Using the share of S replaced by Se to bring the formation energy of AlGaS3 (Cm) to a wanted value

Problem: at which share of S replaced by Se does the formation energy of AlGaS3 (Cm) reach -0.73 eV/atom, within 0.01 eV/atom? We answer this with PBEsol calculations in GPAW 26.7.0. Calculations are available only at the following settings: 0, 33.3, 50, 83.3 and 100 %.

Starting at 0 %, the calculation yields -0.84 eV/atom. Here the first result is too low, and it came from an extreme setting. That leaves settings on one side only. Taking 33.3 % next, we obtain -0.77 eV/atom.

A straight line through the last two runs reaches the target at about 52 %. The nearest available setting is 50 %, which gives -0.73 eV/atom. That value lies close enough to the target of -0.73 eV/atom, and the search stops after three runs.

The table below lists every run described above, in the order in which it was made.

<table>
<tr><th>share replaced (%)</th><th>formation energy (eV/atom)</th></tr>
<tr><td>0</td><td>-0.84</td></tr>
<tr><td>33.3</td><td>-0.77</td></tr>
<tr><td>50</td><td>-0.73</td></tr>
</table>